Calculations with VASP, using PBE, are performed candidate by candidate in order to find which of 10 aluminium-doped crystals that contain nitrogen has a change in volume per atom of 2.8 %, within 0.2 %. The table below lists the distance to the site's neighbours of each candidate, taken from calculations carried out previously.

```
candidate   crystal structure                      defect  mean distance to neighbours (Å)
Si2PbN4                 I-42d  Al-doped, cell of 28 atoms                            1.900
ZnSnN2                    R3m  Al-doped, cell of 28 atoms                            1.932
HfGeSn2N4                  Cm  Al-doped, cell of 32 atoms                            1.909
SiGeSnN4                 Imma  Al-doped, cell of 28 atoms                            2.022
BN                zinc blende  Al-doped, cell of 54 atoms                            1.757
Si3Ge9N16                  P1  Al-doped, cell of 28 atoms                            1.860
CdGeN2                    R3m  Al-doped, cell of 28 atoms                            1.916
GaIn2N3                  P3m1  Al-doped, cell of 36 atoms                            1.980
Si2GeSn3N8                 C2  Al-doped, cell of 28 atoms                            1.875
Ge3N4                  P6_3/m  Al-doped, cell of 28 atoms                            1.862
```

Earlier results for aluminium-doped crystals that contain nitrogen show that those with a larger distance to the site's neighbours mostly have a smaller change in volume per atom, and this guides the choice of candidate. Starting with Al-doped GaIn2N3, one obtains a change in volume per atom of -0.6 %. Being too low, the result points towards a smaller distance to the site's neighbours. The choice falls on Al-doped Si3Ge9N16 (1.860 Å), which gives 0.2 %. As the result falls short of the target, the next candidate should have a smaller distance to the site's neighbours. Al-doped BN, with 1.757 Å, yields 2.7 %. The result agrees with the target of 2.8 % to within the tolerance, so this crystal is the one required.